I had 12 films with (001) faces and wanted one with a net spin moment per atom of 1.233 μB, give or take 0.040 μB. Using PBEsol in SIESTA 5.4.2, I calculated the net spin moment per atom for one candidate after another. I started from earlier calculations, which provide the density of states near the Fermi level of every candidate, as listed below.

```
candidate        crystal structure                     film  DOS within 0.2 eV of the Fermi level (states/eV per atom)
CrB(001)                         –   9 Å, Cr at the surface                                                        0.7
FeCo2Ni2Pt(001)                  –  10 Å, Fe at the surface                                                        1.0
Co2Si(001)                    Pnma                    3.5 Å                                                        1.1
MoO2(001)                 P4_2/mnm                    6.3 Å                                                        0.3
Co2Ni2CuPt(001)                  –  10 Å, Cu at the surface                                                        1.1
ZrTiCu(001)                      –  11 Å, Ti at the surface                                                        1.0
Al4FeCo(001)                     –  13 Å, Fe at the surface                                                        0.8
CoPt(001)                     P2/m                   19.4 Å                                                        1.1
Fe2MoB4(001)                  Immm                    6.3 Å                                                        0.5
Fe2Ag3(001)                      –  10 Å, Fe at the surface                                                        1.2
Mn2AlGaGe2(001)                  –  12 Å, Ga at the surface                                                        0.5
CoNi2Pd(001)                     –   9 Å, Co at the surface                                                        1.5
```

In earlier results for films with (001) faces, a higher density of states near the Fermi level is mostly paired with a larger net spin moment per atom. I used that pattern to decide which candidate to try.

The first candidate is MoO2(001), and its net spin moment per atom comes out as 0.000 μB.

That is too low, so next comes a crystal with a higher density of states near the Fermi level: Fe2Ag3(001), with 1.2 states/eV per atom. It gives 1.234 μB.

So this is the crystal the search was meant to find.